The aim is to find, among 15 films with (001) faces that contain silicon, a crystal whose work function is within 0.04 eV of 3.98 eV. Each candidate is calculated in turn with r2SCAN in VASP 6.6.1. The table lists the mean nearest-neighbour distance of each candidate from previous calculations.

<table>
<tr><th>candidate</th><th>crystal structure</th><th>film</th><th>mean nearest-neighbour distance (Å)</th></tr>
<tr><td>W3Mo2Si10(001)</td><td>Fmmm</td><td>11.3 Å</td><td>2.54</td></tr>
<tr><td>Nb2MoSi6(001)</td><td>C222</td><td>13.1 Å</td><td>2.55</td></tr>
<tr><td>Ta2NbSi6(001)</td><td>C222</td><td>13.1 Å</td><td>2.58</td></tr>
<tr><td>CoSi(001)</td><td>P2_13</td><td>8.8 Å</td><td>2.29</td></tr>
<tr><td>FeSi(001)</td><td>P2_13</td><td>6.6 Å</td><td>2.31</td></tr>
<tr><td>TiSiGe(001)</td><td>P2/c</td><td>8.4 Å</td><td>2.48</td></tr>
<tr><td>ZrTiSi4(001)</td><td>P2/c</td><td>8.5 Å</td><td>2.51</td></tr>
<tr><td>NbIrSi(001)</td><td>Pnma</td><td>3.6 Å</td><td>2.43</td></tr>
<tr><td>Ru2SiGe(001)</td><td>P2_1</td><td>14.3 Å</td><td>2.40</td></tr>
<tr><td>ZrSi(001)</td><td>Pnma</td><td>7.9 Å</td><td>2.56</td></tr>
<tr><td>PtSi(001)</td><td>Pnma</td><td>8.9 Å</td><td>2.40</td></tr>
<tr><td>CoPtSi2(001)</td><td>P2_1</td><td>4.7 Å</td><td>2.33</td></tr>
<tr><td>IrSi(001)</td><td>P2_13</td><td>7.1 Å</td><td>2.42</td></tr>
<tr><td>TiIrSi2(001)</td><td>P2_1/m</td><td>18.1 Å</td><td>2.42</td></tr>
<tr><td>WMo2Si6(001)</td><td>C222</td><td>13.2 Å</td><td>2.51</td></tr>
</table>

Previous results for films with (001) faces that contain silicon link a larger mean nearest-neighbour distance mostly to a smaller work function, and the choice is based on this. The search begins with ZrSi(001), with a work function of 3.92 eV. Since the result is too low, we turn to a smaller mean nearest-neighbour distance and take Nb2MoSi6(001) (2.55 Å). It gives 3.87 eV. The result for Nb2MoSi6(001) runs against the rule of thumb and lies further from the target, so more than the mean nearest-neighbour distance matters. We continue. A smaller mean nearest-neighbour distance should raise the result, so ZrTiSi4(001) (2.51 Å) is calculated next, giving 3.97 eV. The search therefore ends here, with this crystal as the one sought.